**The longitudinal speed of sound across crystals that contain arsenic: looking for a given value**

This section searches 12 crystals that contain arsenic for one with a longitudinal speed of sound of 3.9 km/s. A deviation of 0.1 km/s is allowed. Each candidate is calculated separately with PET-OMAD-S in UPET. The table below lists the mean nearest-neighbour distance of each candidate. These values come from earlier calculations.

\begin{tabular}{lrr}
\hline
candidate & structure & mean nearest-neighbour distance (Å) \\
\hline
In6AsPN4 & P3m1 & 2.24 \\
AlIn4Sb4As & R-3m & 2.90 \\
Ga2In4As3P3 & P3m1 & 2.48 \\
Al2SbAs & Pmc2\_1 & 2.51 \\
Al4SbAs2P & I-42m & 2.43 \\
AlTlAsP & R3m & 2.49 \\
HgAs2O6 & P-31m & 1.92 \\
NiAsS & P2\_13 & 2.31 \\
AlIn6As2P5 & I4mm & 2.61 \\
GaB2SbAs2 & P3m1 & 2.20 \\
PdPt3As8 & R-3 & 2.45 \\
Al2In3AsP2N2 & Pm & 2.19 \\
\hline
\end{tabular}

Among crystals that contain arsenic, a larger mean nearest-neighbour distance mostly goes with a lower longitudinal speed of sound. This is known from earlier results. It helps us choose the next candidate. First, GaB2SbAs2 is calculated. The result is 5.4 km/s. This is too high. The next choice is AlIn4Sb4As, which has a larger mean nearest-neighbour distance of 2.90 Å. Its result is 3.4 km/s. This result is too low. So the next candidate should have a smaller mean nearest-neighbour distance. I chose AlIn6As2P5, with a mean nearest-neighbour distance of 2.61 Å. It gives 4.2 km/s. After three runs, no matching crystal was found. The search rule and the earlier results set the expected mean nearest-neighbour distance between 2.61 Å and 2.90 Å. However, no untried candidate has a mean nearest-neighbour distance in this interval. The nearest result belongs to AlIn6As2P5, with a value of 4.2 km/s.